## Screening films that contain antimony by ionisation energy

Using PBE in VASP, we search 16 films that contain antimony for one with an ionisation energy of 2.75 eV, allowing a deviation of 0.03 eV. Candidates are calculated one at a time. Earlier calculations give the mean nearest-neighbour distance for every candidate, as shown in the following table.

```
candidate           crystal structure                     film  mean nearest-neighbour distance (Å)
Ga2SbAs(010)                   Pmc2_1                   21.9 Å                                2.545
In3Sb2P(100)                    I-4m2                    6.8 Å                                2.728
AlInSbN3(100)                       –  10 Å, Sb at the surface                                1.984
Al2GaSb3(11-20)                  P3m1                    6.6 Å                                2.690
Ga2SbAsP2(100)                   Imm2                    5.9 Å                                2.489
CuSbS2(010)                      Pnma                    7.7 Å                                2.305
Al2SbAs(11-20)                   P3m1                    6.3 Å                                2.515
Al3Sb2P(100)                    I-4m2                    4.2 Å                                2.486
AlSb(10-10)                  wurtzite                    7.6 Å                                2.654
Na3Sb(0001)                  P6_3/mmc                    4.8 Å                                3.067
Al2Ga2SbP2N(11-20)                  –    8 Å, N at the surface                                2.167
BSb(110)                  zinc blende                    7.5 Å                                2.244
BiSb(010)                      P2_1/m                    6.7 Å                                2.881
Al4SbAs3(11-20)                   R3m                    4.1 Å                                2.449
AlInBiSb(11-20)                   R3m                    4.6 Å                                2.735
Sb2Te2Se(010)                      Pm                   10.5 Å                                2.800
```

The choice of candidate is guided by earlier results for films that contain antimony, in which a larger mean nearest-neighbour distance mostly came with a lower ionisation energy.

The search starts with In3Sb2P(100), which gives 4.60 eV. That is too high. Moving to a larger mean nearest-neighbour distance, we take Na3Sb(0001), whose mean nearest-neighbour distance is 3.067 Å. Its result is 2.77 eV. Since this is close enough to 2.75 eV, we have found the crystal and stop here after two runs.